# Searching elemental crystals for a target estimated Vickers hardness

The aim is to identify one of 12 elemental crystals with an estimated Vickers hardness of 74.14 GPa, accurate to 0.20 GPa, and PET-OMAD-S calculations in UPET 0.3.1 are carried out candidate by candidate. For each of the candidates, the volume per atom has already been calculated in earlier work, and these values are collected in the table below.

| candidate | volume per atom (Å³) |
|---|---|
| Si (diamond) | 20.05 |
| C (P6_3/mmc) | 5.64 |
| Si (I4/mmm) | 21.14 |
| Sn (Cmcm) | 37.63 |
| Ge (R-3) | 20.39 |
| Si (C2/m) | 20.82 |
| Ge (I4/mmm) | 24.22 |
| Si (Cmcm) | 21.56 |
| Ge (diamond) | 22.80 |
| Sn (R-3) | 30.54 |
| Sn (diamond) | 34.79 |
| Ge (Ia-3) | 20.86 |

Earlier results for elemental crystals point to a common trend: where the volume per atom is larger, the estimated Vickers hardness is mostly lower. This relation guided the choice of candidates.

The first candidate is Sn (Cmcm), whose estimated Vickers hardness comes out as 2.07 GPa.

Since the target is undershot, the next candidate is C, whose volume per atom is smaller at 5.64 Å³, and it returns 74.19 GPa.

This crystal is therefore the one that was sought, and the search ended there.